Looking through aluminium-doped crystals for the right substitution energy

The task is to pick out, from 15 aluminium-doped crystals, one with a substitution energy of -0.66 eV within 0.05 eV. The candidates are calculated singly with r2SCAN in the unnamed plane-wave code.

We already have the change in volume per atom for all candidates from earlier work, as follows.

| candidate | crystal structure | defect | change in volume (%) |
|---|---|---|---|
| Ge15Sn | P3m1 | Al-doped, cell of 48 atoms | -0.1 |
| ZnHg2Te3 | C2 | Al-doped, cell of 24 atoms | -0.6 |
| BaSi2 | P4_332 | Al-doped, cell of 48 atoms | 0.6 |
| Ba2ZnAsN | P2_1/m | Al-doped, cell of 40 atoms | 0.2 |
| Si2GeSnC2 | P3m1 | Al-doped, cell of 36 atoms | -0.1 |
| Ir5Sn7 | I4mm | Al-doped, cell of 36 atoms | -0.9 |
| Si9GeC2 | Cm | Al-doped, cell of 24 atoms | 0.4 |
| ZrTi3Si8 | Amm2 | Al-doped, cell of 36 atoms | 0.2 |
| Ni2Pd2SiGe3 | Pm | Al-doped, cell of 32 atoms | 0.2 |
| BeCdGe2As4 | I-4 | Al-doped, cell of 40 atoms | -0.2 |
| MgZnSiO4 | Imma | Al-doped, cell of 56 atoms | 0.3 |
| SiGeO4 | Cmmm | Al-doped, cell of 48 atoms | 0.9 |
| AgBC4N4 | P-43m | Al-doped, cell of 40 atoms | 5.5 |
| TiIrO4 | Cmmm | Al-doped, cell of 24 atoms | -2.3 |
| Mo5Si3 | I4/mcm | Al-doped, cell of 48 atoms | 0.4 |

In earlier results for aluminium-doped crystals, those with a larger change in volume per atom have tended to show a higher substitution energy, and we use that to choose the next candidate. First up is Al-doped SiGeO4, with a substitution energy of 0.89 eV. The result is above the target, so the next pick has a smaller change in volume per atom. That is Al-doped ZnHg2Te3, with -0.6 %, and it gives 0.16 eV. The straight line through the last two results reaches the target at a change in volume per atom of about -2.3 %, so Al-doped TiIrO4, with -2.3 %, is next. It comes out at -5.99 eV. Drawing a straight line through the two latest results, the target should sit at a change in volume per atom of roughly -0.8 %. Among those left, Al-doped Ir5Sn7 is nearest at -0.9 %. Its result is -0.65 eV. With that, we have found the crystal we wanted, and no further candidates need checking.